### Search among crystals that contain tin for a crystal with the wanted effective hole mass

Which of these 15 crystals that contain tin comes to an effective hole mass of 1.671 mₑ within 0.090 mₑ? Candidates are taken one at a time, with LDA calculations in FLEUR. Before these calculations, all structures were relaxed with rev-vdW-DF2. Earlier calculations give the following values of minimum direct gap for the candidates.

| candidate | minimum direct gap (eV) |
|---|---|
| GeSnS2 (P2_1/m) | 0.977 |
| Sn2S3 (Pnma) | 0.497 |
| MgGe2SnO4 (I4mm) | 1.533 |
| Ca3SnCl8 (P3m1) | 2.776 |
| MgSn3O4 (P4mm) | 1.796 |
| SnPbI4 (P2/m) | 1.775 |
| CdSn3O4 (P4mm) | 1.224 |
| ZrSn2S6 (P-3m1) | 1.349 |
| ZnSnSeS (R3m) | 0.799 |
| BaSnO2 (P4/nmm) | 2.264 |
| GeSnSe2 (P2_1/m) | 0.716 |
| SnI2 (Pnma) | 1.820 |
| PtSnS4 (P3m1) | 1.337 |
| SrSnS3 (R3m) | 0.583 |
| Ca3SnBr8 (P3m1) | 2.366 |

Previous results suggest that, for crystals that contain tin, the effective hole mass is mostly larger where the minimum direct gap is larger. Candidates are picked with this in mind.

Starting with GeSnSe2: 0.240 mₑ. Too low. Moving to a larger minimum direct gap, we try SnPbI4 (1.775 eV), which gives 0.776 mₑ. Below target, hence a candidate with a larger minimum direct gap: Ca3SnBr8, with 2.366 eV, giving 2.661 mₑ. By a linear estimate the target sits at a minimum direct gap of about 2.056 eV, so the next candidate is BaSnO2, with 2.264 eV, the nearest of those left. Result: 1.718 mₑ. This is within tolerance, so the answer is BaSnO2, with 1.718 mₑ against a target of 1.671 mₑ. In all, four runs were needed.